Using SevenNet-0 in SevenNet, we determined the share of Ga replaced by Cd required for the lattice parameter a of Ga3Pt2 (P-3m1) to equal 4.20 Å within 0.01 Å. Runs are available at 0, 3.7, 5.56 and 11.11 % and at no other settings.

The search started at 3.7 %, where the value obtained was 4.27 Å.

The value is too high, and one point alone does not indicate the direction of the trend. A second run at 11.11 % gave 4.35 Å.

The value departed further from the target, so the search was reversed and a calculation at 0 % gave 4.20 Å.

This meets the target: at 0 %, the value is 4.20 Å, reached after three runs.